The question was which of 16 crystals that contain cadmium has a band gap of 0.52 eV, to within 0.08 eV. I calculated the band gap for one candidate at a time with WC in GPAW. The structures had already been relaxed with PBEsol before any of these calculations. For guidance, the table below gives the known mean atomic mass of each candidate.

```
candidate,structure,mean atomic mass (u)
CdZnS2,P-4m2,60.5
ZnCd2S3,C2,64.4
MgCdSn2O6,R3,47.0
MgCd2HgSe4,Cm,95.7
CdCu2PbTe4,I-42m,119.6
Cd2SeS,P3m1,84.0
Cd3Te3O10,P2_1,55.0
CdAuPdPt,P2/m,152.7
MgGa3InCdO8,R3m,42.0
Zn3Cd2HgS6,Pm,67.8
Cd2Hg2Te3Se,Pm,136.0
CdSe2,Pa-3,90.1
Cd3Se3O10,P2_1,45.9
CdGeO3,R-3c,46.6
MnCdS2,Cm,57.9
Zn2CdS3,Imm2,56.6
```

Past results for crystals that contain cadmium show the mean atomic mass and band gap moving in opposite directions for the most part, with a higher mean atomic mass generally meaning a smaller band gap. That shaped the order of the search.

CdGeO3 was calculated first and gave a band gap of 1.06 eV. Being above the target, this pointed towards a higher mean atomic mass, so I took Zn3Cd2HgS6 next, with a mean atomic mass of 67.8 u, and got 0.98 eV. Too high, so I moved to a crystal with a higher mean atomic mass, namely Cd2SeS (84.0 u), which gave 0.65 eV. Fitting a straight line to the last two results gives a mean atomic mass of 90.4 u or so for the target. Among the rest, CdSe2 is closest at 90.1 u, and its value came to 0.53 eV. So this is the crystal in question, and the search ended after four runs.